Tuning the mean nearest-neighbour distance of HfTa2NbC4 (Cm) by biaxial strain in the (001) plane

Question: at which biaxial strain in the (001) plane does the mean nearest-neighbour distance of HfTa2NbC4 (Cm) reach 2.2125 Å, within 0.0020 Å? Calculations with LDA in SIESTA answer it. The calculations can be done at -2.25, -1.5, -0.75 and 0 % and at no other setting.

First run: −0.75 %, giving 2.2051 Å. Because stretching a crystal usually moves its atoms apart and the current value is too low, the next setting to try is 0 %. This yields 2.2136 Å. That meets the tolerance, and the search stops after two runs.